This search looks for a crystal with a density of 5.17 g/cm³, within 0.10 g/cm³, among 13 crystals that contain tellurium. Each candidate is calculated separately with r2SCAN as implemented in VASP.

For each candidate, the mean atomic mass is known in advance. The values are as follows.

<table>
<tr><th>candidate</th><th>structure</th><th>mean atomic mass (u)</th></tr>
<tr><td>MgZnCd2Te4</td><td>Pm</td><td>103.11</td></tr>
<tr><td>Hg3SnTe2Se2</td><td>Pmmm</td><td>141.70</td></tr>
<tr><td>Al3CuAs2Te2</td><td>P-4m2</td><td>68.69</td></tr>
<tr><td>BeHg2PbTe4</td><td>R3m</td><td>140.97</td></tr>
<tr><td>CdPb2Te2Se</td><td>P3m1</td><td>143.50</td></tr>
<tr><td>Ge2Sb2Te5</td><td>Cm</td><td>114.09</td></tr>
<tr><td>Al2TeS</td><td>Fmmm</td><td>53.41</td></tr>
<tr><td>Sn3TeSe2</td><td>P2/m</td><td>106.95</td></tr>
<tr><td>Ge3Sb2Te3S3</td><td>Cm</td><td>85.49</td></tr>
<tr><td>CuSbTe2</td><td>R3m</td><td>110.13</td></tr>
<tr><td>Ca3Te2Se</td><td>P-6m2</td><td>75.73</td></tr>
<tr><td>HgCdTe2</td><td>P-6m2</td><td>142.05</td></tr>
<tr><td>Ge2Bi2Te5</td><td>Cm</td><td>133.47</td></tr>
</table>

For crystals that contain tellurium, earlier results indicate that the density is mostly higher where the mean atomic mass is higher. This trend is used to select the next candidate.

1. The first calculation, for Ca3Te2Se, gives 4.09 g/cm³.
2. This is below the target, so a crystal with a higher mean atomic mass is taken next: MgZnCd2Te4, with a mean atomic mass of 103.11 u. It gives 5.17 g/cm³.

The value is within the tolerance of the target, so this is the crystal that was looked for, and two runs were needed.